**Search among crystals that contain zirconium for a target Young's modulus**

The aim was to find which of 10 crystals that contain zirconium had a Young's modulus of 198.5 GPa, within 7.0 GPa. The Young's modulus was calculated with SevenNet-l3i5 in SevenNet 0.13.0 for one candidate at a time. For each candidate, the volume per atom obtained in earlier calculations is listed in the table that follows.

```
candidate            volume per atom (Å³)
ZrNb2Co7Mo3 (R3m)                   13.42
Zr3Mo3Si2C4 (P-3m1)                 13.47
Zr2HfTi2N5 (R-3m)                   11.18
ZrHf3N2 (Cc)                        15.76
MgZr2O5 (Cmcm)                      13.96
Zr2Hf2Si3Ge (Pm)                    17.86
Sr2ZrSnO6 (Pmm2)                    14.38
Zr2V2C3N (R-3m)                     10.93
ZrHfTi2N4 (C2/m)                    10.83
ZrHf3O8 (P1)                        11.83
```

Among crystals that contain zirconium, a larger volume per atom had been found mostly to go with a lower Young's modulus in earlier results. The search made use of this trend. The first candidate was Zr2V2C3N, whose Young's modulus came out as 348.5 GPa. Being too high, the result led to the choice of ZrHf3N2, a crystal with a larger volume per atom of 15.76 Å³, which yielded 154.6 GPa. By a linear estimate from the two latest results, the target corresponds to a volume per atom of about 14.67 Å³. The closest remaining candidate, Sr2ZrSnO6 at 14.38 Å³, yielded 164.8 GPa. As the value fell short of the target, the next candidate was ZrNb2Co7Mo3, whose volume per atom was smaller at 13.42 Å³. The result was 182.6 GPa. A straight line through the last two results put the target at a volume per atom of about 12.56 Å³. Of the candidates left, ZrHf3O8 came nearest, at 11.83 Å³, and it gave 233.0 GPa. After five runs, the search was closed without a result. The rule that guided it, applied to the values already obtained, called for a volume per atom between 11.83 Å³ and 13.42 Å³. No candidate that remained untried fell within these bounds, and the nearest value found was 182.6 GPa, for ZrNb2Co7Mo3.